Here is our question. At which number of layers does the minimum direct gap of MoSe2 (P6_3/mmc) reach 1.464 eV, within 0.004 eV? We answer it with PBE+D3(BJ) calculations in GPAW. Keep in mind that only a few settings are available. They are 1, 2, 3 and 5 layers.

Our starting point is 1 layer. There the calculation gives 1.544 eV.

The first run sat at one end of the range of settings, and its result came out too high. That leaves settings on one side only. The next run, at 2 layers, gives 1.503 eV.

We moved in the right direction, but not far enough. The next run is further on, at 3 layers. It gives 1.479 eV.

The last step went the right way. It did not go far enough. So we continue to 5 layers, which gives 1.464 eV.

That is what we wanted. The target of 1.464 eV is reached within the tolerance, and the search ends after four runs.